**Control of the volume per atom of MgO (rock salt) by strain along [001] under uniaxial stress**

We determine, with rigid-ion Morse in LAMMPS, the strain along [001] under uniaxial stress at which MgO (rock salt) attains a volume per atom of 9.462 Å³ to within 0.007 Å³. The accessible settings are restricted to -1.6, -0.8, 0, +0.8 and +1.6 %.

A first calculation at +0.8 % yields 9.566 Å³. Because stretching a crystal usually gives it more volume, a value that is too high points to -0.8 %. It gives 9.494 Å³. A straight line through the last two runs reaches the target at about -1.51 %. The nearest available setting, -1.6 %, gives 9.460 Å³. This satisfies the tolerance, and the search is complete after three runs.